The target is a transverse speed of sound of 3.49 km/s, within 0.10 km/s, among 11 crystals of space group P-3m1. Each candidate is calculated in turn with MACE-MPA-0, using MACE 0.3.16.

Earlier calculations give the volume per atom of each candidate, as listed below.

```
candidate   volume per atom (Å³)
Y3Sb2S                     26.96
TaMnP2                     14.02
VMnAs2                     15.85
Zr3C2N                     12.84
LuYO3                      13.26
Ba3Hf2SnO9                 14.76
Sr3Ti2SnO9                 12.74
In2Fe9GeC3                 11.42
CrRe2                      14.24
CrMoP2                     13.54
K2BaS2                     33.29
```

Earlier results for crystals of space group P-3m1 show that those with a larger volume per atom mostly have a lower transverse speed of sound. This guides the choice among the candidates.

A first calculation, for Zr3C2N, yields 5.21 km/s. Since the result exceeds the target, VMnAs2 follows, its volume per atom being larger at 15.85 Å³. The result is 2.76 km/s. On a straight line through the previous two results, the target falls at a volume per atom of about 14.95 Å³. Next is Ba3Hf2SnO9 (14.76 Å³), giving 3.43 km/s. This is the crystal the search was looking for, found after three runs.